## Finding the share of In replaced by Al at which In2O3 (R-3c) reaches a target band gap

Using PBE in GPAW 26.7.0, we look for the share of In replaced by Al that brings the band gap of In2O3 (R-3c) to 1.56 eV, within 0.20 eV. We're limited here, because the only settings available for a run are 25, 50, 75 and 100 %.

Our opening run at 75 % yields 3.53 eV. That's above the target. Since one run can't tell us the direction, we add a run at 100 %, which gives 5.76 eV. From the last two runs, a straight line suggests about 53 %. So 50 % is next, being the nearest we have, and it comes out at 2.35 eV. The last step helped but fell short, so the next run is at 25 %, further along. It gives 1.63 eV. So we have hit the target of 1.56 eV within the tolerance, and it took four runs in total.